**Finding a crystal with a target longitudinal speed of sound among crystals that contain scandium**

Among 14 crystals that contain scandium, we want one with a longitudinal speed of sound of 6.863 km/s, give or take 0.100 km/s. The calculations use MACE-MPA-0 in MACE and treat one candidate per run.

The following table gives the known mean atomic mass of each candidate.

| candidate | mean atomic mass (u) |
|---|---|
| YSc4GaN6 (P2/m) | 35 |
| Sc5BN6 (R32) | 27 |
| Sc4VN5 (R-3m) | 30 |
| Sc2AlBiO6 (R3) | 42 |
| ScAlIn2O6 (P-6m2) | 40 |
| Sc2Si2O7 (C2/m) | 23 |
| LaLuScAlO6 (R3) | 48 |
| Sc2AlGa3P6 (P31m) | 43 |
| Ba2ScCu3O7 (Pmmm) | 48 |
| ScAlIn2O6 (P4/mmm) | 40 |
| Y2Sc2AlN5 (R3m) | 36 |
| ScNi3 (Cu3Au type) | 55 |
| Sc2TaNbO8 (P1) | 41 |
| Y3ScNi4Sb4 (P-43m) | 86 |

To choose the next candidate, the workflow relies on earlier results for crystals that contain scandium: in these, a higher mean atomic mass mostly comes with a lower longitudinal speed of sound. Our first calculation, for Y2Sc2AlN5, gives a longitudinal speed of sound of 8.298 km/s. That is too high, so the next candidate has a higher mean atomic mass: LaLuScAlO6, with 48 u. It gives 5.745 km/s. From a straight line through the last two points, the target should lie near a mean atomic mass of 43 u. Among the remaining candidates, Sc2AlGa3P6 (43 u) is closest, and it yields 5.764 km/s. That is too low, so the next candidate has a lower mean atomic mass: ScAlIn2O6 (P-6m2), with 40 u. It gives 6.835 km/s. Its result is within the tolerance, so the search stops here with this crystal as the answer.